# Selecting among crystals that contain tin by maximum zone-centre phonon frequency without LO shift

Using PBE in GPAW 26.7.0, we calculate the maximum zone-centre phonon frequency without LO shift of 12 crystals that contain tin one by one until a value of 236.4 cm⁻¹, within 20.0 cm⁻¹, is found. Earlier calculations provide the volume per atom of each candidate, listed as follows.

```
candidate,volume per atom (Å³)
ScInSnC2 (P-4m2),20.906
BaSnO3 (cubic perovskite),14.562
ZnSnAs2 (P3m1),26.256
Sn3Se2S (P-3m1),26.726
SnPb (NiAs type),32.881
Ag2SnAs2S6 (P-3),24.355
MgSnN2 (R3m),14.416
Si2Ge3Sn3 (P3m1),27.285
LiPd2Sn (Heusler),16.019
CdCu2Sn (P-6m2),19.126
Si5Sn (I-4m2),22.725
BaSnN3 (cubic perovskite),15.812
```

For crystals that contain tin, earlier results indicate that the maximum zone-centre phonon frequency without LO shift is mostly lower where the volume per atom is larger. This trend guides the search. The calculation begins with BaSnO3 and yields 568.5 cm⁻¹. Since the result exceeds the target, the next candidate has a larger volume per atom. This is ZnSnAs2 (26.256 Å³), which gives 227.0 cm⁻¹. The search is thus complete after two runs, with this crystal as the result.